**A crystal with a chosen surface energy among films that contain zinc**

Using LDA in CP2K, the surface energy was calculated for one candidate at a time, to find which of 10 films that contain zinc reaches 0.39 J/m², within 0.05 J/m². For reference, here is the mean nearest-neighbour distance of every candidate, taken from previous calculations.

| candidate | crystal structure | film | mean nearest-neighbour distance (Å) |
|---|---|---|---|
| MgZnSeS(11-20) | P3m1 | 6.1 Å | 2.34 |
| ZnCoAsBr(11-20) | R3m | 3.5 Å | 2.33 |
| ZnCo2Ge(110) | Heusler | 8.0 Å | 2.38 |
| ZnCdTe2(11-20) | P3m1 | 8.8 Å | 2.62 |
| ZnTe(110) | zinc blende | 4.3 Å | 2.54 |
| ScZnAlO4(11-20) | R3m | 6.5 Å | 1.86 |
| CdZnS2(11-20) | R3m | 3.9 Å | 2.30 |
| Ca2ZnN2(100) | I4/mmm | 5.3 Å | 1.99 |
| ZnNiAs2Te2(100) | Pmn2_1 | 8.7 Å | 2.42 |
| ZnCdSe2(010) | Pmc2_1 | 7.2 Å | 2.46 |

Within films that contain zinc, the mean nearest-neighbour distance and the surface energy have mostly moved in opposite directions in earlier results: a larger mean nearest-neighbour distance, a lower surface energy. That helps decide where to look. First in line is CdZnS2(11-20). Its surface energy is 0.45 J/m². The result lies above the target. We therefore moved to a larger mean nearest-neighbour distance and tried ZnCoAsBr(11-20) (2.33 Å), which gives 0.55 J/m². Contrary to the rule of thumb, ZnCoAsBr(11-20) took the value further from the target. The mean nearest-neighbour distance is evidently not the only factor, so the search carries on. Since the value is too high, the next candidate should have a larger mean nearest-neighbour distance. That is ZnCo2Ge(110), at 2.38 Å, and it yields 1.73 J/m². With ZnCo2Ge(110) the value went the wrong way, contrary to the rule of thumb. Clearly the mean nearest-neighbour distance does not decide everything, and the search goes on. Since the value is too high, the next candidate should have a larger mean nearest-neighbour distance. That is ZnCdTe2(11-20), at 2.62 Å, and it yields 0.30 J/m². A straight line through the last two results puts the target at a mean nearest-neighbour distance of about 2.60 Å. Of the crystals left, ZnTe(110) comes nearest (2.54 Å), and it gives 0.36 J/m². The search is finished: this is the crystal that was sought, found after five runs.